The target is a band gap of 6.24 eV for GaPO4 (P3_121), with a tolerance of 0.01 eV. We vary the biaxial strain in the (0001) plane and compute each setting with HSE06@PBE in GPAW. The crystal structures stem from an earlier relaxation with PBE. We restrict the calculations to the settings -1.5, -0.75, 0, +0.75 and +1.5 %, since the setup admits no others.

The first run, at +0.75 %, gives 6.27 eV.

We are above the target and do not yet know the direction, so we probe +1.5 %. The result is 6.24 eV.

This is close enough to the target of 6.24 eV, and the protocol ends after two runs.